Setting the density of Ga2O3 (R-3c) by share of Ga replaced by Al

The aim is to find the share of Ga replaced by Al at which Ga2O3 (R-3c) has a density of 5.28 g/cm³ to within 0.10 g/cm³, using PBEsol in VASP 6.6.1. We can carry out calculations at 0, 25, 50, 75 and 100 %, and at no other settings.

At 100 % the result is 3.95 g/cm³.

Starting from an extreme setting gave a value below the target. That leaves only the settings on one side, and 50 % comes next, at 5.27 g/cm³. That is within the tolerance of the target, so the search stops here.